The band gap of ZnSe (wurtzite) is to be brought to 3.288 eV, within 0.030 eV, by choosing the thickness of a film with (10-10) faces. Each run is an HSE06+D3(BJ) calculation in VASP. Before these calculations, the structures were relaxed with PBE. The available settings are 3.5, 7, 10.5 and 14 Å. Runs cannot be performed anywhere else.

Run 1 at 14 Å: 2.609 eV. Since the first run was already at an end of the range and came out too low, all remaining settings lie on one side. 10.5 Å is next and gives 2.698 eV.

Since the last step did not go far enough, 7 Å is tried next, giving 2.853 eV. The step was in the correct direction yet fell short, so we move further, to 3.5 Å, and obtain 3.282 eV. This is within the tolerance of the target, so the search ends here.